Finding the pressure that gives MgPbTeSe (P3m1) a chosen density

For MgPbTeSe (P3m1), the question is which pressure brings the density to 5.7 g/cm³ within 0.1 g/cm³. Calculations with revTPSS in VASP 6.6.1 were used to find out. In practice, runs were possible at the following settings and no others: 0, 1.5, 3 and 4.5 GPa.

Starting at 0 GPa gives a value of 5.2 g/cm³. It is known that pressure raises the density. As the result up to this point was too low, this pointed towards 1.5 GPa, which gave 5.5 g/cm³. A linear estimate from the last two runs puts the target at roughly 2.5 GPa, so the next run was at 3 GPa, the closest setting available. It gives 5.7 g/cm³. This lies close enough to the target of 5.7 g/cm³, and the search was therefore stopped after three runs.